We search 11 films that contain antimony for a crystal whose ionisation energy is 4.79 eV to within 0.03 eV. Each candidate is calculated separately with r2SCAN, using VASP. Before these calculations, all structures were relaxed with a different method, PBE. From earlier calculations we already know the band gap of every candidate, as the following table shows.

\begin{tabular}{lrrr}
\hline
candidate & crystal structure & film & band gap (eV) \\
\hline
AlIn2Sb2As(11-20) & P3m1 & 9.0 Å & 1.16 \\
Al4Bi2SbP(11-20) & P3m1 & 10.8 Å & 1.01 \\
Ge15Sb2N18(0001) & – & 8 Å, Sb at the surface & 0.88 \\
InSb(110) & zinc blende & 9.3 Å & 0.95 \\
CaZn2Sb2(10-11) & P-3m1 & 6.9 Å & 0.83 \\
Al2InSb2As(11-20) & P3m1 & 8.7 Å & 1.13 \\
AlIn2SbAs2(11-20) & P3m1 & 8.7 Å & 1.27 \\
BiSb(010) & P2\_1/m & 11.2 Å & 0.24 \\
Al3Ga2SbAs4(11-20) & R3m & 8.2 Å & 1.24 \\
Al6SbAs4P(010) & Cm & 18.4 Å & 1.13 \\
GaIn2Sb2As(010) & Imm2 & 13.5 Å & 0.18 \\
\hline
\end{tabular}

For films that contain antimony, earlier results suggest that the ionisation energy is mostly higher where the band gap is larger. We use this as a guide.

We start with GaIn2Sb2As(010), which gives 4.64 eV. The value is too low. BiSb(010), whose band gap is larger at 0.24 eV, comes next and gives 4.61 eV. With BiSb(010), the result moved the wrong way. The rule of thumb is only a rough guide, and the band gap is not all that matters. We carry on. Because the last result is too low, the next choice is CaZn2Sb2(10-11), a crystal with a larger band gap (0.83 eV). It gives 4.45 eV. CaZn2Sb2(10-11) does not follow the rule of thumb, since its result lies further from the target. So the band gap is not all that counts, and the search continues. Since the result is below the target, the next candidate should have a larger band gap. We choose Al3Ga2SbAs4(11-20) (1.24 eV), which gives 5.30 eV. From a straight line through the two most recent results, the target corresponds to a band gap of about 0.99 eV. The closest remaining crystal is Al4Bi2SbP(11-20) (1.01 eV), with a result of 4.78 eV. With this result inside the tolerance, the search stops here, after five runs.